The share of Ge replaced by Si at which Pt2Ge (P-62m) reaches a target density

We look for the share of Ge replaced by Si at which the density of Pt2Ge (P-62m) reaches 16.258 g/cm³ within 0.030 g/cm³, and answer this with r2SCAN calculations in VASP. Only the settings 0, 33.3, 66.7 and 100 % are open to calculation.

At 100 %, the first run yields 15.855 g/cm³. A first result below the target at the outermost setting leaves only one direction open. The search therefore turns to 66.7 % and finds 16.118 g/cm³. A straight line through the two latest results crosses the target near 49 %. We therefore calculate at 33.3 %, the nearest setting, and get 16.263 g/cm³. This lies within the tolerance of the target, so the search ends.

The following table summarises all of these runs in the sequence in which they are carried out.

```
share replaced (%)  density (g/cm³)
100                          15.855
66.7                         16.118
33.3                         16.263
```